Target: a minimum direct gap of 1.20 eV for AlGaIn2Sb4 (P-4m2), with a tolerance of 0.01 eV. The setting to vary is the strain along [001] under uniaxial stress, and the calculations use PBE0 in PySCF. Structural relaxation was done beforehand, with r2SCAN. Only the settings 0, +1, +2 and +3 % are available, so the search is limited to these values.

The first run, at +1 %, gives 1.30 eV. Since the value is too high and one run cannot tell the direction, we also run at +3 %. The result is 1.20 eV. This is within the tolerance, so the search ends here.